For Sr4LiMg (I422), we look for the biaxial strain in the (100) plane that brings the volume per atom to 43.6 Å³, within 0.1 Å³. Each setting is calculated with MACE-MPA-0, using MACE. The available settings are -1.5, 0, +1.5 and +3 %. Runs at other values are not possible.

We start at +3 % and obtain 44.7 Å³. The value so far is too high. Since stretching a crystal usually gives it more volume, the next setting should lie on the side that corrects this, so the next run uses 0 %. It gives 43.2 Å³.

The linear estimate from the last two runs is about +0.8 %. The nearest setting that can be used is +1.5 %. It gives 43.9 Å³. The search ends without a match. The target 43.6 Å³ lies between the results for 0 % and +1.5 %, which are neighbouring settings, but neither result is within the tolerance. The closer one is +1.5 %, with 43.9 Å³. A straight line between the two results reaches the target at about +0.9 %.

The runs made so far are gathered in the following table, in order.

```
strain (%)  volume per atom (Å³)
3                           44.7
0                           43.2
1.5                         43.9
```